Exercise: at which biaxial strain in the (100) plane does the mean nearest-neighbour distance of Ba2HfTiO6 (P4/mmm) reach 2.191 Å, within 0.001 Å? We answer this with PBE calculations in VASP 6.6.1. Consider only 0, +0.75, +1.5 and +2.25 %, since runs at any other setting are not possible here.

At +2.25 %, the calculation yields 2.207 Å. With the value too high, the next setting is chosen on the side indicated by the fact that stretching a crystal usually moves its atoms apart. This is +1.5 %, and the result is 2.201 Å. From the last two runs, a linear estimate gives +0.25 %. The run at the nearest setting, 0 %, yields 2.191 Å. This meets the target of 2.191 Å within the tolerance. The search ends after three runs.